This search looks for the biaxial strain in the (010) plane that brings the band gap of Zn2As2O7 (C2/m) to 2.621 eV, to within 0.010 eV, using r2SCAN calculations in VASP 6.6.1. The set of permitted settings is limited to -2, -1, 0, +1 and +2 %.

The first run, at +2 %, gives 2.561 eV.

With the first run at an end of the range and its value too low, only one direction is left to explore. The workflow continues with +1 %: 2.625 eV.

This value is close enough to the target, and the search stops here.